This memo records a search for the biaxial strain in the (001) plane at which Au2Pb (cubic Laves) reaches a density of 15.403 g/cm³, give or take 0.007 g/cm³. All runs use r2SCAN in VASP. I can run the calculation at -1.5, -1, -0.5 and 0 % and at no other setting.

A first calculation at 0 % yields 15.336 g/cm³.

It is known that stretching a crystal usually lowers its density. The value I have is too low, so I stepped to -0.5 % on the appropriate side and obtained 15.398 g/cm³. The result is within tolerance of the target, so no further runs are needed. Total: two runs.